Looking through crystals of space group P-3m1 for a target elastic constant C12

The question was which of 10 crystals of space group P-3m1 comes to an elastic constant C12 of 109.4 GPa, within 4.0 GPa. I calculated the elastic constant C12 one candidate at a time with MACE-MPA-0+D3(BJ) in MACE.

For each candidate, the volume per atom is known from earlier calculations. Here they are:

| candidate | volume per atom (Å³) |
|---|---|
| Sc2GaInO6 | 12.355 |
| Ba2CaTi3O9 | 12.430 |
| Zr2Hf3S10 | 21.794 |
| SrCa2Se3 | 27.018 |
| Sc2GaInS6 | 22.023 |
| ZrSn3Se8 | 25.480 |
| Bi4As2Se3 | 27.675 |
| Cs2ScCoBr6 | 31.961 |
| LaScAl2O6 | 11.751 |
| Sc2GaInSe6 | 25.578 |

Since earlier results for crystals of space group P-3m1 show that a larger volume per atom mostly comes with a lower elastic constant C12, I let this guide the choice.

For SrCa2Se3, the first one I calculated, the result was 27.9 GPa. The value fell short, so I went on to Ba2CaTi3O9, whose volume per atom of 12.430 Å³ is smaller. It came out at 111.5 GPa. That matches 109.4 GPa, so this crystal is the one the search was after.